**Tuning Al2AsP (R3m) to a chosen in-plane stress by varying the biaxial strain in the (0001) plane**

The question here is at which biaxial strain in the (0001) plane the in-plane stress of Al2AsP (R3m) reaches 4.242 GPa, within 0.400 GPa. We answer it with r2SCAN calculations in GPAW 26.7.0. Runs can be done at -2.4, -1.2, +1.2 and +2.4 %, but not at any setting in between or beyond.

Our starting point is -1.2 %, which gives -2.323 GPa. The current result is too low. Given that more stretching needs more tensile stress, the setting +1.2 % is the sensible next step, and it yields 2.160 GPa. From a straight line through the two latest results, the target should be reached at about +2.3 %. Running at +2.4 %, the nearest option, gives 4.144 GPa. This result is close enough, so no further runs are needed.